The exercise asked at which strain along [1-100] under uniaxial stress the mean nearest-neighbour distance of CaMg9Co2 (P6/mmm) reached 2.7087 Å, within 0.0009 Å. Calculations with PBEsol in VASP were used to answer it. Calculations were limited to the settings -1.6, -0.8, 0, +0.8 and +1.6 %.

A first run was made at +0.8 %. It gave 2.7173 Å. Given a value that was too high, and given that stretching a crystal usually moves its atoms apart, the search moved to 0 %. The calculation returned 2.7164 Å.

The direction was right, though the step was too small. A run at −0.8 %, further along, gave 2.7114 Å. According to a straight line through the two latest points, the target lay near −1.23 %. A run at −1.6 %, as close to this as possible, gave 2.7067 Å. The search stopped at the neighbouring settings −1.6 % and −0.8 %. Their results enclosed the target of 2.7087 Å, yet neither came within the tolerance. Of the two, −1.6 % came closer, giving 2.7067 Å. Interpolating in a straight line gave an estimate of about −1.26 %.